## Adjusting the work function of ZrSnSe4 (single layer) by varying the biaxial strain in its plane

In this example we ask at which biaxial strain in its plane the work function of ZrSnSe4 (single layer) reaches 5.83 eV, within 0.01 eV. We answer the question with calculations using PBEsol in VASP. Only the settings -1, -0.5, 0, +0.5 and +1 % are available for the calculations.

At 0 %, the calculated value is 5.88 eV.

The result exceeds the target. With only one point, the right direction is unknown, so a second calculation follows at -0.5 %. It gives 5.84 eV.

With this result the target is met within the tolerance. In total the search required two runs.